Which of 9 crystals of space group Ibam has a band gap of 2.9 eV, within 0.1 eV? To answer this, I calculated the band gap of one candidate after another with mBJ in VASP 6.6.1. The structures used here are those obtained from an earlier relaxation with PBEsol. The following table lists the mean atomic mass of each candidate, which was known before the search.

| candidate | mean atomic mass (u) |
|---|---|
| InAg3S2 | 83.8 |
| ZnSiO3 | 28.3 |
| Ag3AuS2 | 97.5 |
| Na2CaSe2 | 48.8 |
| Rb2MnTe2 | 96.2 |
| CuAg3S2 | 75.2 |
| Na2MgSe2 | 45.6 |
| Na2ZnSe2 | 53.9 |
| Na2CdSe2 | 63.3 |

I picked the next candidate using a trend seen in earlier results for crystals of space group Ibam, where those with a higher mean atomic mass mostly have a smaller band gap.

Starting with Ag3AuS2, I obtain 0.5 eV. Because this is too low, I picked Na2CdSe2 next, with a lower mean atomic mass (63.3 u). The calculation yields 2.9 eV. That is within the tolerance of the target, and I stopped the search at this crystal.